The search covers 11 crystals that contain vanadium. The goal is a maximum zone-centre phonon frequency without LO shift of 841 cm⁻¹ within 20 cm⁻¹, calculated for each candidate in turn with PBEsol in the unnamed plane-wave code.

The following table shows, for each candidate, the mean nearest-neighbour distance that earlier calculations report.

| candidate | structure | mean nearest-neighbour distance (Å) |
|---|---|---|
| Ti2VMoSi4 | Pmm2 | 2.5592 |
| VCdO3 | P4mm | 1.9002 |
| VRh3 | Cu3Au type | 2.6553 |
| Ta2V2CN | P3m1 | 2.0634 |
| LuVO4 | I4_1/a | 1.8188 |
| V3Sn | Pm-3n | 2.5225 |
| Ti3VAl2N2 | P3m1 | 2.2184 |
| VWMoC | P3m1 | 2.3155 |
| VW2CN2 | Amm2 | 2.1308 |
| V2SeS | P-6m2 | 2.3852 |
| V5Ir | Cmmm | 2.5269 |

Earlier results for crystals that contain vanadium show that a larger mean nearest-neighbour distance mostly goes with a lower maximum zone-centre phonon frequency without LO shift. We use this to choose the next candidate.

1. The first candidate is V5Ir, and its maximum zone-centre phonon frequency without LO shift comes out as 312 cm⁻¹.
2. Since the value falls short of the target, LuVO4 comes next, with a smaller mean nearest-neighbour distance of 1.8188 Å. It gives 827 cm⁻¹.

The value is close enough to 841 cm⁻¹, so this crystal is the answer.